Calculations with r2SCAN in the unnamed code are used to find, among 11 crystals that contain nitrogen, one with a density of 11.42 g/cm³ within 0.20 g/cm³. Each calculation treats a single candidate.

The candidates are listed below with their mean atomic mass, which is known beforehand.

\begin{tabular}{lrr}
\hline
candidate & structure & mean atomic mass (u) \\
\hline
Zr2HfAlN & Cmcm & 80 \\
YGa2N3 & P2\_1/m & 45 \\
AlGa4N5 & I-4m2 & 38 \\
TiWN & I4\_1md & 82 \\
VWN2 & P-6m2 & 66 \\
ZrMo2CN2 & Imm2 & 54 \\
ZrTaCN & P3m1 & 75 \\
Ru2Mo3N5 & P-6m2 & 56 \\
Ti3GaN2 & P6\_3/mmc & 40 \\
ZrHf3N4 & Pm-3m & 85 \\
ScAlIn2N4 & Cm & 45 \\
\hline
\end{tabular}

In earlier results for crystals that contain nitrogen, the mean atomic mass and the density mostly rise together, a higher mean atomic mass corresponding to a higher density. This trend directs the search.

ZrTaCN is calculated first and gives 10.68 g/cm³.

Since the value is too low, the search moves to a higher mean atomic mass and takes Zr2HfAlN (80 u), which yields 7.75 g/cm³.

Against the expected tendency, Zr2HfAlN lies further from the target than the previous candidate. The mean atomic mass is thus not the only factor, and the search goes on. Being below the target, the result points to a crystal with a higher mean atomic mass. For ZrHf3N4, with 85 u, the calculation gives 12.11 g/cm³.

Joining the two most recent results by a straight line indicates a mean atomic mass of about 84 u. Among those left, TiWN (82 u) lies nearest and gives 11.44 g/cm³.

This is the crystal that was looked for, and the search stops here.